# Finding the biaxial strain in the (001) plane that gives AlGaIn2P4 (Cm) a set volume per atom

Goal: a volume per atom of 22.182 Å³ ± 0.040 Å³ for AlGaIn2P4 (Cm), by varying the biaxial strain in the (001) plane. Calculations: PBEsol, the unnamed code. Only the settings -3, -2, -1 and 0 % are available for runs.

The run at 0 % comes out at 22.672 Å³. The current value is too high. As stretching a crystal usually gives it more volume, -1 % is the setting to try next. It gives 22.413 Å³. A straight line through the last two runs reaches the target near -1.9 %. The nearest available setting, -2 %, gives 22.154 Å³. The result is close enough to 22.182 Å³, so the search is complete after three runs.